A mean nearest-neighbour distance of 1.8950 Å, within 0.0009 Å, was sought for SiC (R3m) by varying the strain along [1-100] under uniaxial stress. All runs were performed with PBE in VASP 6.6.1. Calculations can be performed only at the following settings: -1.2, 0, +1.2 and +2.4 %.

At -1.2 %, the first calculation yielded 1.8829 Å.

Because stretching a crystal usually moves its atoms apart, a value that is too low indicates on which side the next setting should lie. Accordingly, +1.2 % was tried, with a result of 1.8988 Å.

Since the target falls between the values obtained at -1.2 % and +1.2 %, the next run was placed at 0 %, giving 1.8953 Å.

The value agrees with the target of 1.8950 Å within the tolerance, and the search was therefore stopped after three runs.